This section asks one question. What biaxial strain in the (0001) plane gives CdS (P3m1) a density of 4.77 g/cm³, within 0.02 g/cm³? Runs with PBEsol in VASP settle it. Only the settings -3, -1.5, 0, +1.5 and +3 % are available for runs.

A first run at 0 % gives 4.84 g/cm³. A value that is too high calls for a change of setting. Since stretching a crystal usually lowers its density, the change went toward +1.5 %. This gave 4.76 g/cm³.

This is within the tolerance, and the search ends. Between the runs, the value should equal 4.77 g/cm³ at about +1.31 %.